# Thickness of a film with (001) faces and the mean nearest-neighbour distance of WSi2 (I4/mmm): locating a target value

Exercise: at which thickness of a film with (001) faces does the mean nearest-neighbour distance of WSi2 (I4/mmm) reach 2.531 Å, within 0.003 Å? We answer this with calculations using PBE in VASP 6.6.1. A calculation is possible at 3.9, 7.9, 11.8 and 15.7 Å, but at no other setting.

At 15.7 Å, the first calculation gives 2.584 Å.

Step 2. The value from the first run is too high. That run used an end setting, so all remaining settings lie on one side of it. We take 11.8 Å next. The result is 2.574 Å.

The last step went the right way, but not far enough. So the next run is at 3.9 Å, further on. It gives 2.533 Å.

This is within the tolerance, so the search ends.